# Tuning the electron affinity of BN (single layer) through the share of N replaced by P

The question was what share of N replaced by P brings the electron affinity of BN (single layer) to 1.006 eV, give or take 0.200 eV. I searched for the answer with HSE06 in Quantum ESPRESSO 7.5. Before these calculations I had relaxed the crystal structures with PBE. I can't choose the setting freely. The runs can be done at 0, 25, 50, 75 and 100 % and at no other values.

Starting at 50 %, I got a value of 2.800 eV.

The value was above the target. Since a single run doesn't show the direction, I made a second one at 75 %, which gave 3.490 eV.

Wrong direction. On the other side, at 0 %, I got 0.948 eV.

That falls within the tolerance, so I did not need further runs. It took three runs in all.